One at a time, 11 sheets that contain selenium are calculated with PBE+D3(BJ) in Quantum ESPRESSO until one gives an electron affinity of 4.74 eV within 0.06 eV. From earlier calculations, the band gap of every candidate is already known and is given in the following table.

| candidate | form | band gap (eV) |
|---|---|---|
| Sb4Te4SeS | single layer | 0.73 |
| Sb4Te5Se | single layer | 0.64 |
| ZnBi2Se4 | 2 layers | 0.55 |
| GaSe | turned 180°, Se over Se | 1.65 |
| AlAuSe2 | 2 layers | 0.53 |
| Sn3Se2S4 | 2 layers | 0.84 |
| GeSnSe4 | 2 layers | 0.00 |
| GeSn3Se8 | 2 layers | 0.28 |
| In8Se5S3 | single layer | 1.74 |
| BiSb3Te3Se3 | 2 layers | 0.34 |
| BiAsTe2Se | single layer | 0.76 |

Among sheets that contain selenium, a larger band gap has mostly gone with a smaller electron affinity in earlier results. The choice of candidates follows this trend. Starting with GeSnSe4 yields 5.57 eV. A larger band gap is needed, and BiAsTe2Se (0.76 eV) is calculated next, returning 4.36 eV. Following a straight line through the last two results points to a band gap of roughly 0.52 eV. The nearest candidate, AlAuSe2 with 0.53 eV, gives 4.28 eV. With AlAuSe2, the rule of thumb based on band gap fails, and the result moves away from the target. The search continues. A smaller band gap is needed, and GeSn3Se8 (0.28 eV) is calculated next, returning 5.54 eV. From a straight line through the two latest points, the target lies near a band gap of 0.44 eV. We calculate BiSb3Te3Se3, at 0.34 eV, and obtain 4.75 eV. Matching the target of 4.74 eV, this crystal is the one sought, found after five runs.